The density across crystals of space group R3m and the search for a target value

We search 15 crystals of space group R3m for a density of 5.776 g/cm³. The tolerance is 0.100 g/cm³. Candidates are calculated one at a time with LDA in CP2K.

For each candidate, the mean atomic mass is already known:

```
candidate    mean atomic mass (u)
Al7SbAs5P                    51.2
GeSb2Te3S                   104.4
Al3BAs4                      48.9
AlInCdO4                     45.5
AlGa2In2Sb5                 100.5
Al4GaAs5                     55.2
Mn2SbBr                      77.9
MgAlGa3CdO8                  35.8
AlBN2                        16.5
ZrPbTe3                     136.2
AsPTe2Se                     88.0
LaZrBr2                      97.5
Mg3Cd2Se2S3                  55.2
Al3Ga2As2P3                  46.3
Ga3In2SbAs4                  86.0
```

We know something from earlier results. In crystals of space group R3m, the density is mostly higher when the mean atomic mass is higher. The search uses this. The search begins with Al4GaAs5, which gives 4.112 g/cm³. The result is too low. LaZrBr2 has a higher mean atomic mass, namely 97.5 u. It comes out at 5.811 g/cm³. This is the crystal we were looking for. Its result matches the target, 5.776 g/cm³.